### Data on ZnCd3S4 (Cm): uniaxial stress versus strain along [100] under uniaxial stress

At which strain along [100] under uniaxial stress does the uniaxial stress of ZnCd3S4 (Cm) come to 0.7 GPa, within 0.1 GPa? The question was answered with r2SCAN calculations carried out in GPAW. Runs are available at -2.4, -1.2, +1.2 and +2.4 % and at no other settings, which means the setting in question can only be one of these.

The search begins at -1.2 %, where the result is -0.7 GPa. It is known that more stretching needs more tensile stress. With the current value too low, this pointed the search toward +1.2 %, and the run there gave 0.7 GPa. Since the value is within the tolerance, the search ends at this run, having used two runs in total.